Thickness of a film with (010) faces required for a given density of states near the Fermi level of WMo (Cmmm)

For WMo (Cmmm), the thickness of a film with (010) faces is varied until the density of states near the Fermi level equals 0.70 states/eV per atom within 0.01 states/eV per atom. Each run uses PBE in VASP. For this search, runs are limited to 4.5, 9, 13.5 and 18 Å.

The search starts at 9 Å, which gives 0.88 states/eV per atom.

The result exceeds the target, and one run gives no direction. The second run, at 13.5 Å, yields 0.70 states/eV per atom.

That lies within the tolerance, so no further run is needed. Total: two runs.